Screening of crystals that contain fluorine by minimum direct gap

A minimum direct gap of 5.413 eV, within 0.200 eV, was sought among 12 crystals that contain fluorine by calculating one candidate at a time with LDA in FLEUR MaX-R8.1. Relaxation of the crystal structures had been carried out with PBEsol before these calculations. For all candidates, the mean atomic mass is known in advance, as listed below.

\begin{tabular}{lr}
\hline
candidate & mean atomic mass (u) \\
\hline
HfNF (half-Heusler) & 70 \\
Zr3PbO4F6 (Fm-3m) & 47 \\
SrCdF4 (R-3m) & 46 \\
LiF (rock salt) & 13 \\
ScF3 (R-3c) & 25 \\
BaLiF3 (cubic perovskite) & 40 \\
CdF2 (fluorite) & 50 \\
BaHgF4 (R-3m) & 69 \\
BiOF (R-3m) & 81 \\
BaZnAsF (P4/nmm) & 74 \\
K2NaScF6 (Fm-3m) & 26 \\
BaHgCl2F2 (R-3m) & 74 \\
\hline
\end{tabular}

The selection was guided by earlier results for crystals that contain fluorine, in which a higher mean atomic mass is mostly accompanied by a smaller minimum direct gap.

The search was begun with BaLiF3, for which 6.594 eV was obtained.

Too high a result led to the choice of a crystal with a higher mean atomic mass, namely CdF2 (50 u), which yielded 3.250 eV.

A straight line through the last two results indicates a mean atomic mass near 44 u. Among those left, SrCdF4 (46 u) is nearest and gave 4.359 eV.

A mean atomic mass between 40 u and 46 u was indicated for the wanted crystal by the results obtained so far and by the rule that guided the search. No remaining candidate has a mean atomic mass within that range, and the search was concluded with no crystal found after three runs. The closest value among the crystals examined was 4.359 eV, for SrCdF4.